The maximum zone-centre phonon frequency without LO shift across crystals that contain magnesium and the search for a target value

Goal: a maximum zone-centre phonon frequency without LO shift of 253 cm⁻¹, within 10 cm⁻¹, among 9 crystals that contain magnesium. Method: PET-OMat-S in UPET 0.3.1, applied to one candidate after another.

The mean nearest-neighbour distance of every candidate is known from earlier calculations. Here they are.

| candidate | structure | mean nearest-neighbour distance (Å) |
|---|---|---|
| Mg4Pd | Ccce | 2.6598 |
| Mg3ZnO4 | Pm-3m | 2.1391 |
| Mg2SiSnN4 | I-4 | 1.8982 |
| MgNi4S6 | R-3 | 2.3235 |
| MgZn3Se4 | Cm | 2.4953 |
| Mg4CdSnO6 | P-3m1 | 2.1973 |
| Mg3Zn3As4 | P-42m | 2.6142 |
| CaMgTeSe | R3m | 2.9142 |
| MgHgTeSe | P4/mmm | 2.9345 |

Among crystals that contain magnesium, a larger mean nearest-neighbour distance mostly goes with a lower maximum zone-centre phonon frequency without LO shift. Earlier results show this. It guides which candidate to try next.

Starting with MgNi4S6, we obtain 380 cm⁻¹. We are above the target. We pick a crystal with a larger mean nearest-neighbour distance. That is Mg3Zn3As4, with 2.6142 Å, and it gives 317 cm⁻¹. The linear estimate from the last two results is a mean nearest-neighbour distance of about 2.9095 Å. Among the remaining candidates, CaMgTeSe is nearest, with 2.9142 Å. The result is 260 cm⁻¹. So CaMgTeSe is the answer: it gives 260 cm⁻¹. The search used three runs.